Target: a density of 3.463 g/cm³, within 0.100 g/cm³. Candidates: 12 crystals that contain phosphorus. Each is calculated in turn with SevenNet-l3i5, using SevenNet. Known beforehand is the mean atomic mass of every candidate:

```
candidate      structure  mean atomic mass (u)
Ga4As3P            P-43m                  66.8
Al6Sb3As2P          P31m                  59.0
MgZnPI                Pc                  61.9
TiAlP2             P-4m2                  34.2
SrCuP           P6_3/mmc                  60.7
Al4GaSb3P2           R3m                  60.5
Mg2Zn2Si4P3N5         P1                  28.4
AlGaIn4Bi4P2        C222                 121.2
Ta6P5C              P2/m                 104.4
In6SbAs3P2          P31m                  91.4
Nb2AsP                Pc                  72.9
Ca3BiP              Pmm2                  72.0
```

Earlier results for crystals that contain phosphorus show that those with a higher mean atomic mass mostly have a higher density. This guides the choice.

Ta6P5C is calculated first and gives 11.207 g/cm³. To lower the result, the next crystal has a lower mean atomic mass: Mg2Zn2Si4P3N5, 28.4 u, giving 3.406 g/cm³. This matches the target of 3.463 g/cm³, so this crystal is the one sought. The search ends after two runs.